The aim is to find the strain along [001] under uniaxial stress at which B2PN (P-4m2) has a band gap of 0.811 eV to within 0.005 eV, using r2SCAN in VASP. Calculations can only be run at the following settings: 0, +1.5, +3 and +4.5 %.

Starting at 0 %, we obtain 0.703 eV. The opening run used the end setting and fell short. Only one side of the range is left to try, so the next run uses +3 %, giving 0.800 eV. Since the last step did not go far enough, we went on to +4.5 %. It gives 0.813 eV. That meets the tolerance, and the search finishes after three runs.